At which share of Ga replaced by Al does Ga8Te3Se3S2 (Pm) have a volume per atom of 26.362 Å³, within 0.020 Å³? To be answered by r2SCAN+D3(BJ) calculations in VASP 6.6.1. Runs are available only at 0, 25, 62.5, 87.5 and 100 %.

The first calculation, at 25 %, gives 26.045 Å³. Low by more than the tolerance. Second point at 62.5 %: 26.189 Å³. Continue further, to 87.5 %: 26.311 Å³. Estimate by straight line: 98 %. Next run at 100 %: 26.416 Å³. Between 87.5 % and 100 %, which are neighbours among the available settings, the result passes 26.362 Å³, but neither run is within tolerance. Best available: 87.5 %, 26.311 Å³. Estimated crossing by linear interpolation: about 94 %.